Among 10 selenium-doped crystals, we looked for a crystal with a substitution energy of 5.47 eV, within 0.20 eV. Each candidate was calculated separately with r2SCAN+rVV10 in the unnamed plane-wave code. Earlier calculations had given the change in volume per atom for every candidate. The values were as follows.

| candidate | crystal structure | defect | change in volume (%) |
|---|---|---|---|
| K2BrClO6 | R3m | Se-doped, cell of 40 atoms | 0.41 |
| Sn2Sb2Te4S | P-3m1 | Se-doped, cell of 36 atoms | −0.62 |
| WN | WC type | Se-doped, cell of 36 atoms | 3.92 |
| LiCl | Immm | Se-doped, +1.5% biaxial strain in the (110) plane, cell of 54 atoms | 0.00 |
| Cu2ZnSnS4 | I-4 | Se-doped, cell of 32 atoms | 1.87 |
| ZnS | R3m | Se-doped, cell of 30 atoms | 2.33 |
| InAs | zinc blende | Se-doped, cell of 32 atoms | 0.87 |
| LiNbO2 | P6_3/mmc | Se-doped, cell of 32 atoms | 5.95 |
| WMoTe4 | P-6m2 | Se-doped, cell of 24 atoms | −1.10 |
| CuPN2 | I-42d | Se-doped, cell of 40 atoms | 4.86 |

For selenium-doped crystals, earlier results had shown that the change in volume per atom and the substitution energy mostly rose together, with a larger change in volume per atom giving a higher substitution energy. We relied on this when choosing.

Se-doped InAs was taken first, and its substitution energy came out at 3.22 eV.

The result was below the target, and we moved to a larger change in volume per atom with Se-doped ZnS (2.33 %), which gave 3.95 eV.

The last two results, joined by a straight line, suggested a change in volume per atom of about 5.37 %. The next run was therefore for Se-doped CuPN2, at 4.86 %, and gave 4.32 eV.

Since the value was too low, the next candidate had a larger change in volume per atom. This was Se-doped LiNbO2, with a change in volume per atom of 5.95 %, and it gave 5.37 eV.

This was the crystal in question, found after four runs.